**The band gap of ScZnInO4 (R3m) as a function of biaxial strain in the (11-20) plane**

The question here: at what biaxial strain in the (11-20) plane does the band gap of ScZnInO4 (R3m) reach 2.23 eV, within 0.01 eV? We answer it with r2SCAN calculations in VASP 6.6.1. In this set of calculations, runs are possible at 0, +0.75, +1.5 and +2.25 % and nowhere in between.

Starting at 0 %, we obtain 2.28 eV. We started at the edge of the range and landed too high. From here the search can only go one way, so we try +1.5 %. This gives 2.17 eV. The last two runs, joined by a straight line, point to roughly +0.68 %. We take +0.75 %, the nearest option, which gives 2.23 eV. That meets the target, so we stop after three runs.